## Finding the biaxial strain in the (010) plane that gives WMo3S8 (Imm2) a chosen band gap

At which biaxial strain in the (010) plane does the band gap of WMo3S8 (Imm2) reach 1.00 eV, within 0.02 eV? Calculations with r2SCAN+D3(BJ) in VASP answer this. The choice is limited to -2, -1, 0, +1 and +2 %, since runs are possible only there.

The search starts at +2 %, which gives 0.63 eV.

Too low at the end of the range: the first run leaves only one side to search. Running +1 % next gives 0.82 eV.

By a straight line through the last two points the target lies at about +0.1 %. The run at 0 %, nearest to it, gives 1.01 eV.

That is close enough to 1.00 eV. The search needed three runs in all.